Calculations with PBEsol in SIESTA 5.4.2 are used to find the biaxial strain in the (11-20) plane at which MoP (WC type) has a density of 7.31 g/cm³, to within 0.02 g/cm³. At settings other than -2, -1, 0, +1 and +2 %, no runs could be done.

The search begins at +2 %, and the result there is 7.22 g/cm³. Up to this point the value was too low. It is known that stretching a crystal usually lowers its density, so the search moved to +1 % and obtained 7.31 g/cm³. The run at +1 % gives 7.31 g/cm³, which meets the target of 7.31 g/cm³. In total, two runs were needed.